The formation energy of crystals of space group Pm and the closest match to a target

Among 10 crystals of space group Pm, which one reaches a formation energy of -0.6088 eV/atom within 0.0300 eV/atom? PBEsol calculations in Quantum ESPRESSO test one candidate at a time. The mean atomic mass of each candidate is already known:

| candidate | mean atomic mass (u) |
|---|---|
| GaInSbAs | 95.3 |
| TiWMo2Ge8 | 83.7 |
| Al3InAsN3 | 39.1 |
| ZrTi2PtSi4 | 61.8 |
| V3Ga3N8 | 33.9 |
| IrRu3Si4 | 76.0 |
| In2Ag5Au2Pd | 126.9 |
| Nb2VMoO8 | 38.4 |
| TiW3Ge8 | 98.4 |
| Zr2PdPtSi4 | 74.5 |

For crystals of space group Pm, earlier results link a higher mean atomic mass to a higher formation energy in most cases. The choice of the next candidate follows this trend.

The calculation for TiW3Ge8 comes first and yields -0.1272 eV/atom. The result is too high. A crystal with a lower mean atomic mass follows, IrRu3Si4 at 76.0 u, and gives -0.6631 eV/atom. The result is too low. A crystal with a higher mean atomic mass follows, TiWMo2Ge8 at 83.7 u, and gives -0.2236 eV/atom. The search ends without a match. From the results so far and the rule that guided the search, the wanted crystal should have a mean atomic mass between 76.0 u and 83.7 u, yet no untried candidate falls in that range. The closest result was -0.6631 eV/atom, for IrRu3Si4.